**Identifying a crystal with a specified mean nearest-neighbour distance among crystals that contain silver**

We looked for a mean nearest-neighbour distance of 2.7264 Å, within 0.0200 Å, among 8 crystals that contain silver. One candidate at a time was calculated with PBEsol in VASP.

The following table lists the mean atomic mass, which is known for every candidate.

| candidate | structure | mean atomic mass (u) |
|---|---|---|
| CuAgAs2S2 | Pmc2_1 | 64.23 |
| Zn4Cd3Ag | Im-3m | 88.33 |
| Lu4Ag2AuIr | R-3m | 163.10 |
| NiCu5AgPt | Pmm2 | 84.92 |
| LiAgF2 | Cm | 38.20 |
| CuAg2PdSn2 | Immm | 103.85 |
| LiInAg6S4 | I222 | 74.77 |
| La4Al12CuAgAu2 | I4mm | 72.24 |

In earlier results for crystals that contain silver, crystals whose mean atomic mass is higher mostly have a larger mean nearest-neighbour distance. We rely on this trend when selecting candidates. Lu4Ag2AuIr was calculated first and gave a mean nearest-neighbour distance of 2.9152 Å. To lower the result, the next candidate needed a lower mean atomic mass. CuAg2PdSn2, with 103.85 u, gave 2.7193 Å. It is therefore the crystal that was looked for. The search required two runs.